We want to find the pressure at which ZrHfGa2P4F2 (Imm2) has a lattice parameter c of 6.481 Å, to within 0.010 Å, using PET-OMAD-S+D3(BJ) calculations in UPET 0.3.1. Calculations are available only at the following settings: 0, 2, 4 and 6 GPa.

A first calculation at 0 GPa yields 6.552 Å.

The value so far is too high. Since pressure usually shortens the lattice parameters, the next setting to try is 2 GPa, which gives 6.481 Å.

That is close enough to the target of 6.481 Å, and the search stops.